Finding the isotropic strain at which Cs (bcc) reaches a target volume per atom

Exercise: at which isotropic strain does the volume per atom of Cs (bcc) reach 115.42 Å³, within 0.70 Å³? Calculations with PBE in the unnamed plane-wave code answer this. The search is restricted to -3, -2.5, -2, -1.5, -1, -0.5, 0, +0.5, +1, +1.5, +2, +2.5 and +3 %, since no other settings can be run.

Start at 0 %: the result is 116.94 Å³.

Because a stretched lattice has more volume per atom, a result that is too high calls for -3 % next. It gives 106.73 Å³.

By a straight line through the last two runs, the target lies at about -0.45 %. Running -0.5 %, the closest available, yields 115.20 Å³.

Close enough to 115.42 Å³, within the tolerance. Done.